### The lattice parameter c of CF4 (C2/c) as a function of pressure

Calculations with HSE06+D3 in VASP 6.6.1 serve to find the pressure that brings the lattice parameter c of CF4 (C2/c) to 8.19 Å, to within 0.02 Å. Calculations are available only at 0, 0.5, 1 and 1.5 GPa, so the answer must be chosen from these settings.

Starting at 0 GPa gives 8.38 Å. The value so far is too high. Since pressure usually shortens the lattice parameters, the next run uses 1 GPa, which gives 8.07 Å. A linear estimate places the target at about 0.61 GPa. At 0.5 GPa, the nearest available setting, the result is 8.19 Å. This agrees with the target of 8.19 Å within the tolerance, so the search ends after three runs.

The table below lists all runs described above, in the order in which they were performed.

\begin{tabular}{lr}
\hline
pressure (GPa) & c (Å) \\
\hline
0 & 8.38 \\
1 & 8.07 \\
0.5 & 8.19 \\
\hline
\end{tabular}